At what share of In replaced by Ru does In3AsP2 (Cm) get a lattice parameter a of 15.5237 Å, within 0.0200 Å? Calculations with r2SCAN in VASP 6.6.1 answer that. The available runs are at 0, 5.56, 8.33 and 16.67 %, and computing at any other setting was not possible.

First try: 16.67 %, which gives 15.3267 Å.

With the first run at the end of the range already too low, the search could only move one way. Running 8.33 % gave 15.4765 Å.

From a linear estimate through the last two runs, the target should be near 5.7 %. The closest available setting, 5.56 %, gives 15.5359 Å.

Close enough: the result is within tolerance, and three runs were needed in total.